We look for the pressure that brings the volume per atom of AlCu2Ag (F-43m) to 12.94 Å³, with a tolerance of 0.03 Å³, using PBEsol calculations in VASP 6.6.1. Calculations are possible at 0, 1.5, 3 and 6 GPa, but not at any setting in between.

We start at 0 GPa, which gives 13.48 Å³.

At this stage the value is too high. We know that pressure lowers the volume per atom, so we move to 3 GPa and obtain 13.21 Å³.

A linear estimate from the last two runs puts the target at about 6.0 GPa. The nearest setting we can use is 6 GPa, giving 12.96 Å³.

The target of 12.94 Å³ is met within the tolerance, and the search ends here.